**In search of the right biaxial strain in the (10-10) plane: the density of Ga5Sb4As (R3m)**

At which biaxial strain in the (10-10) plane does the density of Ga5Sb4As (R3m) reach 5.309 g/cm³, within 0.010 g/cm³? Calculations with PET-MAD-S 1.6 in UPET 0.3.1 are used to answer this question. Within this study, a crystal can be computed at -1, 0, +1 and +2 % only.

Starting at 0 % gives a value of 5.460 g/cm³. It is well established that stretching a crystal usually lowers its density. As the current result was too high, the setting +1 % was the sensible next choice, and it returned 5.384 g/cm³.

A linear estimate from the two most recent results points to roughly +2.0 %. The closest setting that can be used is +2 %, and it yields 5.308 g/cm³. With this result inside the tolerance, the search is complete after three runs.